The aim is to identify, among 15 crystals that contain oxygen, a crystal with a volume per atom within 0.20 Å³ of 11.27 Å³. The volume per atom is obtained with SevenNet-l3i5+D3(BJ) in SevenNet for a single candidate at a time.

The mean atomic mass is already known for each candidate and is listed below:

```
candidate           mean atomic mass (u)
YScTa2O8 (P2)                         52
LaBiS2O (P4/nmm)                      86
ZrO2 (fluorite)                       41
NaLaTi2O6 (I-42m)                     35
ZnGaTlO4 (R3m)                        58
MgSnO2 (P4mm)                         44
BaSrZrSnO6 (F-43m)                    53
ZnSn3O4 (I4mm)                        61
ZnCdO2 (R3m)                          52
ZnInTlO4 (R3m)                        64
SnSiO4 (Cmmm)                         35
ScInO3 (R3m)                          42
BaTi2PbO6 (Amm2)                      54
Hf2In2O7 (C2/m)                       64
ScAlCu2O4 (P2/m)                      33
```

Earlier results for crystals that contain oxygen show that those with a higher mean atomic mass mostly have a larger volume per atom. This guides the choice of candidates.

Starting with BaSrZrSnO6, one obtains a volume per atom of 14.43 Å³.

This is too high, so a crystal with a lower mean atomic mass is taken next: ZrO2, whose mean atomic mass is 41 u. It gives 11.19 Å³.

The search thus ends with this crystal, whose value matches the target of 11.27 Å³ within the tolerance.